For Ir3Ru4 (P3m1), we look for the strain along [11-20] under uniaxial stress at which the volume per atom equals 13.55 Å³ within a tolerance of 0.01 Å³. The answer is found by running PBEsol calculations in VASP 6.6.1 at several settings. The settings available for runs are -1.5, -0.75, 0, +0.75 and +1.5 %, and each run uses exactly one of them.

At 0 %, the starting point, the calculation yields 13.65 Å³.

The result up to here was too high. Given that stretching a crystal usually gives it more volume, the appropriate next setting was -1.5 %, and it gave 13.55 Å³. That result lies close enough to the target of 13.55 Å³, and no further runs were needed.